## Screening films that contain scandium for a chosen value of surface energy

Which of these 14 films that contain scandium has a surface energy of 1.880 J/m², within 0.100 J/m²? I answered this with PET-OMat-S calculations in UPET 0.3.1, one candidate after another. I list the mean nearest-neighbour distance of each candidate here, as known from earlier calculations.

| candidate | crystal structure | film | mean nearest-neighbour distance (Å) |
|---|---|---|---|
| ScVB2(010) | P2_1/m | 9.2 Å | 2.012 |
| ScVGe2(100) | Pmn2_1 | 5.6 Å | 2.558 |
| ScOs2(10-10) | P6_3/mmc | 4.5 Å | 2.624 |
| ScInSe3(11-20) | P6_3/mmc | 4.3 Å | 2.620 |
| Sc2GeTe4(100) | I-4m2 | 14.6 Å | 2.834 |
| Sc3GaN4(100) | I4/mmm | 6.7 Å | 2.176 |
| ScNbSi4(110) | F222 | 4.2 Å | 2.513 |
| ScCuTe2(11-20) | P3m1 | 8.5 Å | 2.633 |
| ScCoSi(010) | Pnma | 5.9 Å | 2.407 |
| ScAlN2(11-20) | R-3m | 4.6 Å | 2.060 |
| ScAlGaN3(110) | I4mm | 8.6 Å | 2.041 |
| ScPd7As2(100) | I4/mmm | 8.0 Å | 2.554 |
| Sc3AlN4(11-20) | R-3m | 7.8 Å | 2.078 |
| Sc5AlN6(10-10) | P31m | 5.4 Å | 2.023 |

In earlier results for films that contain scandium, the mean nearest-neighbour distance and the surface energy mostly move in opposite directions, with a larger mean nearest-neighbour distance usually meaning a lower surface energy. This guides my choice. The first candidate is ScPd7As2(100), and its surface energy comes out as 1.159 J/m². That is too low, so I take a crystal with a smaller mean nearest-neighbour distance: ScCoSi(010), with 2.407 Å. It gives 1.938 J/m². This crystal meets the target within the tolerance, and I stopped after two runs.